This search identifies, among 9 crystals of space group Pmmn, a crystal whose Debye temperature equals 379.10 K within 10.00 K, calculating one candidate at a time (MACE-MPA-0, MACE). The volume per atom of each candidate is known from earlier calculations, as listed below.

| candidate | volume per atom (Å³) |
|---|---|
| Ni3Si2Ge | 12.101 |
| SrCo2AsP | 17.509 |
| SiGeSn2O8 | 10.701 |
| TiSiGe2O8 | 9.490 |
| CrNi3 | 11.122 |
| MgCdO2 | 11.692 |
| HfNb3C4 | 11.594 |
| InAu2Sb | 23.814 |
| BaSrCuO3 | 16.199 |

The choice is guided by earlier results for crystals of space group Pmmn: those with a larger volume per atom mostly have a lower Debye temperature. For InAu2Sb, the first candidate, the Debye temperature is 134.96 K. To raise the result, the next candidate has a smaller volume per atom: BaSrCuO3 at 16.199 Å³, yielding 373.27 K. This crystal is the one sought, and the search ends.